The question is which of 13 crystals that contain barium reaches an effective electron mass of 0.503 mₑ, within 0.030 mₑ. We answer it by calculating one candidate after the other with PBE in GPAW 26.7.0. Earlier calculations have already provided the minimum direct gap for all candidates. They are collected in the following table.

\begin{tabular}{lrr}
\hline
candidate & structure & minimum direct gap (eV) \\
\hline
BaSrZr2O6 & Imm2 & 3.53 \\
BaTiO3 & cubic perovskite & 1.90 \\
Ba2SrZrTi2O9 & Cmmm & 2.18 \\
BaSrMg4Bi4 & P-3m1 & 0.48 \\
BaCdSeO & Cmcm & 1.05 \\
Ba2TaBiO6 & C2/m & 2.55 \\
Ba4TiSn3O12 & Im-3m & 2.05 \\
BaTeCNCl & P2\_1/m & 2.73 \\
Ba3ZrTi2O9 & Pmm2 & 2.56 \\
BaBPF10 & P-62m & 7.23 \\
Ba2TiSnO6 & P4mm & 2.84 \\
Ba2TaAlO6 & Fm-3m & 3.56 \\
Ba2TiSnO6 & Fm-3m & 2.77 \\
\hline
\end{tabular}

Among crystals that contain barium, a larger minimum direct gap has mostly gone together with a larger effective electron mass in earlier results, and this guides our choice.

We begin with Ba4TiSn3O12, for which the calculation gives 0.299 mₑ. We fall short of the target, so the next candidate is Ba2TiSnO6 (P4mm), with a larger minimum direct gap of 2.84 eV. Its result is 0.513 mₑ. This value is within the tolerance, so this crystal is the one we wanted.